### Which of the crystals of space group P3m1 has the wanted mean nearest-neighbour distance

Which of 13 crystals of space group P3m1 has a mean nearest-neighbour distance of 2.122 Å, within 0.020 Å? We calculate the mean nearest-neighbour distance for one candidate at a time with MACE-MPA-0 in MACE. As a guide, here is the known mean atomic mass of every candidate.

| candidate | mean atomic mass (u) |
|---|---|
| Ge3Sn | 84.1 |
| ZnCu3S4 | 48.0 |
| MgNiO2 | 28.7 |
| InCo3CuAg | 77.2 |
| Al2GaAsP2 | 43.4 |
| MgZn3Cd2O6 | 45.1 |
| AlNiRh | 62.9 |
| AlCu | 45.3 |
| MgHgSe2 | 95.7 |
| InCuO2 | 52.6 |
| Mg2Cd2TeS3 | 62.2 |
| Lu2YSc3O9 | 47.8 |
| Si3Sn | 50.7 |

In crystals of space group P3m1, a higher mean atomic mass tends to come with a larger mean nearest-neighbour distance. Earlier results show this, and it steers the next pick. The first candidate is AlNiRh. Its mean nearest-neighbour distance comes out as 2.474 Å. This lies above the target. We move to a lower mean atomic mass and pick MgNiO2 (28.7 u). It gives 2.124 Å. This crystal fits. No further candidate is needed.